Among 12 crystals of space group P2/m that contain niobium, we look for a density of states near the Fermi level of 1.246 states/eV per atom, give or take 0.020 states/eV per atom. The candidates are calculated one after another using r2SCAN in GPAW 26.7.0. The table below gives the known mean atomic mass of each candidate.

```
candidate   mean atomic mass (u)
Ti2NbMoC4                  41.58
NbMo3N4                    54.60
TaNbW2                    160.38
HfTa2NbC4                  85.17
Ti3Nb2Ru5                  83.48
TiTa2NbN4                  69.84
TiTaNb2C4                  57.83
SrNb2C2                    59.49
Ti2NbSi2Ge                 52.91
Zr2TaNbSi4                 71.08
Ta5Nb                     166.28
TaNb4Ru5                  105.79
```

Earlier results give us a hint for crystals of space group P2/m that contain niobium. Those whose mean atomic mass is higher mostly have a density of states near the Fermi level that is higher, so we pick candidates with that in mind. The search begins with Ti3Nb2Ru5, which gives 0.638 states/eV per atom. That is too low, so the next candidate should have a higher mean atomic mass: TaNbW2, with 160.38 u. It gives 0.722 states/eV per atom. Too low. We move to Ta5Nb, whose mean atomic mass is higher at 166.28 u, and get 1.252 states/eV per atom. The search stops at Ta5Nb, which gives 1.252 states/eV per atom and so meets the target. It took three runs.